Finding the biaxial strain in the (0001) plane at which Si3N4 (P6_3/m) has the desired density

This search concerns Si3N4 (P6_3/m): which biaxial strain in the (0001) plane brings its density to 3.17 g/cm³, within 0.01 g/cm³? Each run is a calculation with CHGNet 0.3.0 in the chgnet package. Only the settings -1, 0, +1 and +2 % are available for runs.

The initial run at 0 % gives a value of 3.13 g/cm³. The value obtained is too low. Physically, stretching a crystal usually lowers its density. The search accordingly proceeds to −1 %, with a result of 3.17 g/cm³. This value meets the tolerance, and no further runs are needed.